**A target bulk modulus in crystals of three elements**

Here's the question. We have 13 crystals of three elements. Which one has a bulk modulus of 26.67 GPa, within 6.00 GPa? We calculate the bulk modulus with MACE-MPA-0+D3(BJ) in MACE 0.3.16, one candidate at a time.

We already know the mean nearest-neighbour distance of each candidate from earlier calculations. Here they are.

| candidate | structure | mean nearest-neighbour distance (Å) |
|---|---|---|
| ZnHgSe2 | P3m1 | 2.5379 |
| Ge3As2P | C2/m | 2.4035 |
| In2SeS | Pmn2_1 | 2.5960 |
| Hg7Te5S2 | Cm | 2.7046 |
| ZnSnTe2 | R3m | 2.6922 |
| CaPbO3 | R-3 | 2.1845 |
| MgSiO3 | C2/m | 1.7783 |
| Y2Sc3N5 | C2/m | 2.2627 |
| Mg4Zn3O7 | Imm2 | 2.1108 |
| YSc2N3 | C2/m | 2.2734 |
| Si3GeS8 | I-42m | 2.1578 |
| ZrPtS4 | P3m1 | 2.4729 |
| TiZnO3 | C2/m | 1.9365 |

In crystals of three elements, earlier results link the two the other way round. A larger mean nearest-neighbour distance mostly means a lower bulk modulus. We let that steer the choice.

We start with Ge3As2P. Its bulk modulus comes out at 51.06 GPa. The value is too high, so we move to a larger mean nearest-neighbour distance. We take ZnHgSe2 (2.5379 Å) and get 53.17 GPa. With ZnHgSe2 we drifted away from the target. So there's more to it than the mean nearest-neighbour distance. Let's continue. Being above the target, this calls for a larger mean nearest-neighbour distance. The next candidate is therefore ZnSnTe2, whose mean nearest-neighbour distance of 2.6922 Å leads to 28.13 GPa. That is within the tolerance of the target. So we have found it, after three runs.